The question was at which strain along [110] under uniaxial stress the transverse strain of SrTiO3 (cubic perovskite) comes to 0.33 %, within 0.06 %. I answered it by calculations with rigid-ion Morse in LAMMPS. As it stands, we can compute results at -2.4, -1.2, +1.2 and +2.4 % and at no other settings.

The calculation at +2.4 %, the first of the series, gave -0.56 %. With the result too low, I relied on the fact that a crystal that is stretched in one direction usually shrinks across it. That points towards -1.2 %, which gave 0.31 %. With this result the target is met within the tolerance, after two runs.